At which pressure does the density of Sc (hcp) reach 3.169 g/cm³, within 0.010 g/cm³? We answer this with PBE calculations in CP2K. Only 0, 1.5, 3 and 4.5 GPa can be chosen as settings for a run.

At 0 GPa, the starting point, the result is 3.019 g/cm³.

So far the result is too low. We know that pressure raises the density, and this tells us which side to move to. The next setting is 3 GPa, and it gives 3.175 g/cm³. With this, we are within the tolerance of the target, and no further runs are needed.